The aim is to find the strain along [001] under uniaxial stress at which the band gap of BaSrZr2O6 (Pmm2) equals 3.21 eV to within 0.01 eV. I use LDA calculations carried out with SIESTA 5.4.2. For this question I was limited to -2.4, 0, +1.2 and +2.4 %.

The initial run at 0 % gives a value of 3.16 eV. The value so far falls short of the target. To find the right direction, I make a second run at +2.4 % and find 3.27 eV. A linear estimate from the last two points gives about +1.1 %. I therefore run at +1.2 %, the nearest available setting, and get 3.21 eV. The run at +1.2 % gives 3.21 eV and thus meets the target. In total, I needed three runs.